The question was at which share of N replaced by S the distance to the site's neighbours of NbN (WC type) reached 2.3780 Å, within 0.0020 Å. We answered it with MACE-MPA-0 calculations in MACE 0.3.16. The available settings were 0, 5.56, 12.5 and 25 %. No others could be used.

A first run at 12.5 % came out at 2.3732 Å.

The value lay below the target. One run could not tell us which way to move. At 5.56 %, we got 2.3603 Å.

The direction was wrong. We tried 25 % instead, on the opposite side. The value was 2.3810 Å.

The search ended without a match. 12.5 % and 25 % sat next to each other, and the target of 2.3780 Å lay between their results. Both missed the tolerance. 25 % was closer and gave 2.3810 Å. Straight-line interpolation placed the target near 20.2 %.